Let's find, for MoSi2 (I4/mmm), the uniaxial strain along z at which the volume per atom is 13.57 Å³, allowing 0.02 Å³ either way. The calculations are done with PBE in the unnamed plane-wave code. The runs available to us cover -2, -1, 0 and +1.5 %, and nothing in between.

We start at -1 % and get 13.44 Å³. Here is the reasoning. The value is too low, and stretching a crystal usually gives it more volume. Following that, we pick 0 % and get 13.58 Å³. So we are within the tolerance of the target and can stop here. If we interpolate between the runs, we'd hit exactly 13.57 Å³ at roughly -0.07 %.